**Strain along [11-20] under uniaxial stress required for a target volume per atom in AlGa5N6 (P3m1)**

Calculations with PBEsol in VASP 6.6.1 are used to find the strain along [11-20] under uniaxial stress at which AlGa5N6 (P3m1) has a volume per atom of 11.27 Å³, within 0.01 Å³. The available settings are limited to -1, -0.5, 0, +0.5 and +1 %.

The first run, at 0 %, gives 11.21 Å³.

The value obtained so far is too low. Since stretching a crystal usually gives it more volume, +1 % was run next, and 11.27 Å³ was obtained.

The target of 11.27 Å³ is thereby met within the tolerance. No further runs are needed.